### Adjusting the share of Nb replaced by Ta to set the density of Nb3W3C5 (Cm)

This section describes a search: at which share of Nb replaced by Ta does the density of Nb3W3C5 (Cm) come to 11.89 g/cm³, within 0.20 g/cm³? The calculations were done with PET-OMAD-S, using UPET 0.3.1. Only the settings 0, 33.3, 66.7 and 100 % can be computed, and the search is restricted to these values.

A first run at 66.7 % yields 14.38 g/cm³. The result lies above the target, but a single run says nothing about the direction. A second run at 100 % gives 15.60 g/cm³. We reverse direction and run at 0 %, which gives 11.95 g/cm³. This meets the target of 11.89 g/cm³ within the tolerance, so no further runs are needed.